For Al2O3 (R-3c), the biaxial strain in the (10-10) plane is sought at which the density comes to 4.045 g/cm³, with a tolerance of 0.008 g/cm³. The runs are rigid-ion Morse calculations performed in LAMMPS 22 Jul 2025. The set of settings at which runs are possible is limited to 0, +0.75, +1.5 and +2.25 %.

The first run, at 0 %, gives 4.061 g/cm³. The current value is too high. It is known that stretching a crystal usually lowers its density. The search therefore moves to +1.5 %, which yields 3.984 g/cm³.

With the target between the values obtained at 0 % and +1.5 %, the next calculation is made at +0.75 %, yielding 4.023 g/cm³. The available settings do not include one that reaches 4.045 g/cm³ within the tolerance. The results for the neighbouring settings 0 % and +0.75 % lie on either side of it, with 0 % the closer at 4.061 g/cm³. Linear interpolation between these results gives about +0.32 %.